The question was which of 8 crystals that contain magnesium has an effective hole mass of 0.31 mₑ, to within 0.02 mₑ. I calculated the effective hole mass for one candidate at a time with AM05 in Quantum ESPRESSO 7.5.

The table below gives the minimum direct gap for each candidate, taken from earlier calculations.

```
candidate,structure,minimum direct gap (eV)
MgSe,rock salt,2.5
MgS,rock salt,3.6
BaMg2Sb2,P-3m1,1.5
MgTe,rock salt,2.2
Mg2GeO4,spinel,3.2
MgZn2BeTe4,P3m1,1.7
MgO,rock salt,4.6
MgBeCd2Te4,P3m1,1.3
```

For crystals that contain magnesium, previous results suggest that where the minimum direct gap is larger, the effective hole mass is mostly larger too. I let that guide the search.

The search began with MgTe, giving 0.44 mₑ. Too high, so I moved to a crystal with a smaller minimum direct gap, namely MgZn2BeTe4 (1.7 eV), which gave 0.33 mₑ. So this is the crystal in question, and the search ended after two runs.